Which of 13 crystals of space group Pm has a Young's modulus of 122 GPa, within 10 GPa? The Young's modulus is calculated with PET-OMAD-S in UPET, one candidate at a time. Previous calculations provide the volume per atom of each candidate. They are listed in the table below.

```
candidate,volume per atom (Å³)
Li4Cd2GeSnS8,21.607
Sc3Ga3In2N8,13.358
AlIn3Sb2As2,29.872
Ta2VCN2,10.697
TaNbW2C2N2,10.496
Al4GaIn5Sb10,31.709
Ag3Ir3W4Mo2,15.142
Ga7BN8,10.548
AlGa4In3Sb8,30.820
TaNbW2S8,17.776
ZrSi2GeO8,9.412
Al3InSb3As,28.745
ScAl6GaN8,11.016
```

Within crystals of space group Pm, the Young's modulus has mostly been lower where the volume per atom is larger, according to earlier results. This rule, limited to crystals of space group Pm, steers the choice of candidates.

For Al4GaIn5Sb10, the first candidate, the calculated Young's modulus is 59 GPa. The result falls short, and the next choice is Al3InSb3As, whose volume per atom of 28.745 Å³ is smaller. It yields 68 GPa. A linear estimate through the last two results gives a volume per atom of about 10.961 Å³. Next is ScAl6GaN8, with 11.016 Å³, the closest among the remaining candidates. The result is 250 GPa. A linear estimate from the last two results places the target near a volume per atom of 23.485 Å³. The closest remaining candidate is Li4Cd2GeSnS8, at 21.607 Å³. It gives 42 GPa. Joining the last two results by a straight line, the target falls at a volume per atom of roughly 17.534 Å³. Among those left, TaNbW2S8 with 17.776 Å³ is nearest, and its result is 121 GPa. This crystal is the one that was looked for, so the search ends here.